### Setting the biaxial strain in the (100) plane to hit a target density for Ta2O5 (Cmmm)

I looked for the biaxial strain in the (100) plane at which Ta2O5 (Cmmm) has a density of 7.397 g/cm³, within 0.010 g/cm³. The runs used PET-OMat-S+D3(BJ) in UPET. We can only run it at -1, 0, +1 and +2 %.

At 0 %, the result was 7.489 g/cm³. We are too high at this point. It is known that stretching a crystal usually lowers its density. That points to +1 %, which gives 7.392 g/cm³.

This lies within the tolerance of the target. The search took two runs. Interpolating between runs, exactly 7.397 g/cm³ would be reached at about +0.95 %.